Search over biaxial strain in the (100) plane for a target band gap in SnSiO4 (Cmmm)

Using PBE in FLEUR, we searched for the biaxial strain in the (100) plane that brings the band gap of SnSiO4 (Cmmm) to 2.85 eV, with a tolerance of 0.03 eV. The geometries entering these calculations come from an earlier relaxation with PBEsol. The calculations could only be carried out at -4.5, -3, -1.5 and 0 %, so the answer has to be read from these settings.

At 0 %, the first calculation returned 2.15 eV. Since the first result was too low and had come from a setting at the edge of the range, every remaining candidate lay on a single side of it. The search moved to -3 %, and this run gave 2.61 eV. The last two runs, joined by a straight line, point to about -4.6 %. At -4.5 %, the nearest setting we could use, the calculation gave 2.84 eV. That is close enough to the target of 2.85 eV, and no further runs were needed.